**Which of the crystals of three elements has the required minimum direct gap**

The aim is to find, among 10 crystals of three elements, one with a minimum direct gap of 1.014 eV to within 0.080 eV. Each candidate was calculated in turn with PBEsol in GPAW 26.7.0.

The table gives the volume per atom of each candidate, taken from earlier calculations.

\begin{tabular}{lrr}
\hline
candidate & structure & volume per atom (Å³) \\
\hline
Ag5Br2Cl3 & Immm & 21.313 \\
GaAlAs2 & Pm & 22.989 \\
ZnBeTe2 & P-4m2 & 24.835 \\
AlInS3 & R3c & 19.247 \\
AlGeP & P3m1 & 21.413 \\
Lu2SO2 & P-3m1 & 15.097 \\
Li2BrCl & P4/mmm & 18.233 \\
La2AsN & P3m1 & 28.337 \\
LuAgO2 & R-3m & 15.394 \\
KSnP & P6\_3mc & 28.703 \\
\hline
\end{tabular}

Among earlier results for crystals of three elements, those with a larger volume per atom mostly have a smaller minimum direct gap, which guides the choice here.

1. The first candidate is Li2BrCl, with a minimum direct gap of 5.533 eV.
2. Too high. A larger volume per atom should help, so KSnP (28.703 Å³) comes next, giving 0.935 eV.

So this is the one, and the search is complete after two runs.